At which share of Al replaced by In would the transverse speed of sound of ScAl3O6 (R3) come to 3.7 km/s, within 0.1 km/s? This was determined by MACE-MPA-0+D3(BJ) calculations in MACE. Only the settings 0, 33.3, 66.7 and 100 % were available for the runs.

The first run, at 0 %, gave 5.4 km/s. A value that was too high came from the first run, which had used the setting at the end of the range. The search therefore continued with 66.7 % on the only side left, and this run gave 3.8 km/s. With 3.8 km/s at 66.7 %, the target was met. In total, two runs were made.